Calculations with MACE-MPA-0+D3(BJ), performed in MACE, are used to determine the biaxial strain in the (10-10) plane at which the in-plane stress of Al7InN8 (P3m1) equals -3.637 GPa to within 0.700 GPa. Within this study, a crystal can be evaluated at -2, -1, +1 and +2 % only.

A first calculation is made at +1 % and returns 3.210 GPa. So far the value is too high. It is known that more stretching needs more tensile stress. The search therefore moves to -1 %, and the result is -3.489 GPa. This value satisfies the tolerance, and the search therefore ends.